### Finding the biaxial strain in the (010) plane that gives Al2GaN3 (Cm) a chosen in-plane stress

Using PBEsol in VASP, we vary the biaxial strain in the (010) plane for Al2GaN3 (Cm) until its in-plane stress comes to 3.163 GPa, within 0.600 GPa. Only the settings -1.5, -0.75, +0.75 and +1.5 % are available for runs.

Starting at −1.5 %, we get −5.923 GPa. So far the result is too low, and more stretching needs more tensile stress. That points to −0.75 % as the next setting. It gives −2.976 GPa. A linear estimate from the last two runs puts the target near +0.81 %. We run at +0.75 %, the closest setting available, and get 2.970 GPa. This is within the tolerance, so the search ends here.

Here is the full list of runs, kept in the order in which they were made.

```
strain (%)  in-plane stress (GPa)
−1.5                       −5.923
−0.75                      −2.976
0.75                        2.970
```